**How the strain along [11-20] under uniaxial stress sets the volume per atom of BaPbS2 (R-3m)**

To find the strain along [11-20] under uniaxial stress for which the volume per atom of BaPbS2 (R-3m) equals 28.569 Å³ within 0.020 Å³, we run a series of PBEsol calculations in VASP. Runs can be carried out at -3, -2, -1 and 0 % but not in between or beyond these settings.

The first run, at 0 %, gives 28.908 Å³. It is well established that stretching a crystal usually gives it more volume. With the current value too high, the sensible next choice is -1 %, and it yields 28.804 Å³. A straight line through the last two runs reaches the target at about -3.3 %. The nearest available setting is -3 %, which gives 28.581 Å³. The result falls within the tolerance, which completes the search in three runs.

The runs discussed so far are gathered below, listed in the sequence in which they were done.

```
strain (%)  volume per atom (Å³)
0                         28.908
-1                        28.804
-3                        28.581
```